Selecting a candidate by linear thermal expansion coefficient at 300 K from crystals of space group I-42d

To find which of 9 crystals of space group I-42d reaches a linear thermal expansion coefficient at 300 K of 3.11 ×10⁻⁶/K (within 0.20 ×10⁻⁶/K), candidates were run one by one with PET-OMAD-S in UPET 0.3.1. Earlier calculations give the Debye temperature for every candidate, as listed below.

| candidate | elastic Debye temperature (K) |
|---|---|
| Al2AsP | 424 |
| GaCuSe2 | 265 |
| TlCuSe2 | 183 |
| MgGeP2 | 375 |
| AlCuSe2 | 283 |
| CuBS2 | 539 |
| CdGeP2 | 318 |
| AgInTe2 | 170 |
| InCuSe2 | 215 |

Earlier results for crystals of space group I-42d show that those with a higher Debye temperature mostly have a smaller linear thermal expansion coefficient at 300 K. This guides the choice of candidates.

Run 1: MgGeP2, with 3.99 ×10⁻⁶/K.

With the result too high, the search moves to Al2AsP, whose Debye temperature is 424 K, a higher value. It yields 3.11 ×10⁻⁶/K.

This is the crystal the search was looking for, so it ends here.